The goal is a lattice parameter c of 7.8168 Å for TaMoN (P4/nmm), with a tolerance of 0.0200 Å. We vary the share of N replaced by As and calculate each case with r2SCAN+SOC in the unnamed plane-wave code. Only a fixed set of settings can be run: 0, 6.25, 12.5 and 25 %.

The first run, at 25 %, gives 9.8631 Å. The first setting tried was the outermost one available. The value it produced was too high. Only one direction is left open. The next run uses 6.25 % and returns 7.8690 Å. The last step went the right way but not far enough. The next run goes further, to 0 %, and gives 7.8165 Å. That value is near enough to the target, so we stop after three runs. Between the runs, an interpolation places exactly 7.8168 Å at about 0.04 %.